At which thickness of a film with (001) faces does the work function of YAs (rock salt) reach 4.028 eV, within 0.020 eV? Calculations with PBE in Quantum ESPRESSO 7.5 answer this. Runs could be performed at 8.7, 11.7, 14.6 and 17.5 Å and at no other settings.

A first calculation at 17.5 Å gives 4.080 eV. With the first run placed at the extreme end of the range and its result too high, the search could only move in one direction. 11.7 Å was therefore tried next, giving 3.965 eV. Since the results at 11.7 Å and 17.5 Å bracket the target, 14.6 Å, which lies between them, comes next and gives 4.022 eV. Since this is within the tolerance of the target value, the search was complete after three runs.